For ZnAg (CsCl type), the strain along [111] under uniaxial stress is to be found at which the density comes to 8.96 g/cm³, with a tolerance of 0.01 g/cm³. The runs are done with PET-OMat-S in UPET. Runs can be performed at the following settings only: -1, 0, +1 and +2 %.

A first run at +2 % gives 8.82 g/cm³. It is known that stretching a crystal usually lowers its density. With the current value too low, the search was therefore moved to 0 %, which gave 8.91 g/cm³.

Linear estimation from the last two runs points to about -1.1 %, so -1 % is used as the nearest setting. This yields 8.96 g/cm³. This result is accepted, as it falls within the tolerance of the target. The search required three runs.